Target: a density of 11.64 g/cm³ ± 0.03 g/cm³ for HfMoN2 (P-3m1). Setting varied: biaxial strain in the (0001) plane. Method: LDA in VASP. Runs are available only at -1, 0, +1 and +2 %.

The first run, at 0 %, gives 11.97 g/cm³.
Because stretching a crystal usually lowers its density, a value that is too high calls for a move toward +1 %. That run gives 11.80 g/cm³.
A linear estimate from the last two runs puts the target near +1.9 %. The closest setting available is +2 %, and it yields 11.63 g/cm³.
The search is complete after three runs, since this value is within the tolerance.

All runs are collected in the following table, in the order of calculation.

| strain (%) | density (g/cm³) |
|---|---|
| 0 | 11.97 |
| 1 | 11.80 |
| 2 | 11.63 |